### Finding a crystal with a given mean nearest-neighbour distance among crystals that contain silicon

A crystal with a mean nearest-neighbour distance of 2.339 Å, within 0.030 Å, was sought among 12 crystals that contain silicon. The mean nearest-neighbour distance was calculated for one candidate after another with PBEsol in Quantum ESPRESSO.

For each candidate, the mean atomic mass, which was known beforehand, is given in the following table.

```
candidate    structure  mean atomic mass (u)
SiC             P6_3mc                  20.0
Co3NiSi8          Pmmm                  38.3
Co2SiO4         spinel                  30.0
TiZn4SiO8        F-43m                  33.2
Ti2Si3C5          P3m1                  24.0
Si5C             I-4m2                  25.4
NiSi            P4/mmm                  43.4
Ni3Pt3SiGe2         Pm                 103.9
SrSi2           P4_132                  47.9
HfSi2SnO8        I-4m2                  40.1
CoNi2RuSi8        P4mm                  41.8
Ti3SiO8           Immm                  25.0
```

Among crystals that contain silicon, earlier results indicate that the mean nearest-neighbour distance is mostly larger where the mean atomic mass is higher. This served as a guide in the search.

For NiSi, the first candidate, the mean nearest-neighbour distance came out as 2.429 Å. The result exceeded the target, and Co3NiSi8, whose mean atomic mass was 38.3 u, was chosen for its lower mean atomic mass. It gave 2.292 Å. A straight line through the last two results puts the target at a mean atomic mass of about 40.0 u. Of the candidates left, HfSi2SnO8 comes nearest (40.1 u), and it gave 1.713 Å. For HfSi2SnO8, the result went the wrong way, which shows that the mean atomic mass does not decide everything. The search was continued from there. To bring the result up, CoNi2RuSi8 was taken next, as its mean atomic mass of 41.8 u is higher. It gave 2.318 Å. This crystal is therefore the one that was looked for, and the search was ended there.